Here the goal is a mean nearest-neighbour distance of 2.281 Å for CoNiSi4 (R-3m), to within 0.002 Å, by adjusting the biaxial strain in the (11-20) plane. I did the calculations with PET-OMAD-S in UPET. For this I'm restricted to runs at -2.4, -1.6, -0.8 and 0 %.

I started at −1.6 % and got 2.258 Å.

The result so far is too low, and stretching a crystal usually moves its atoms apart. That points to −0.8 %, and the run there gave 2.269 Å.

Fitting a straight line to the last two points puts the target near +0.07 %, so I ran the closest available setting, 0 %, and got 2.281 Å.

This is close enough to 2.281 Å, so no further runs were needed.